The task was to determine at which pressure SrSe (rock salt) has a band gap of 1.94 eV to within 0.01 eV. I answered it with PBEsol runs in Quantum ESPRESSO. My runs are restricted to a fixed set of settings, namely 0, 2, 4 and 6 GPa.

I began with a run at 0 GPa, which gave 2.04 eV. Because the first result was too high at the extreme setting, only one side of the range is left to search. I took 2 GPa next and obtained 1.94 eV. The result lies within the tolerance of the target, so no further runs are needed.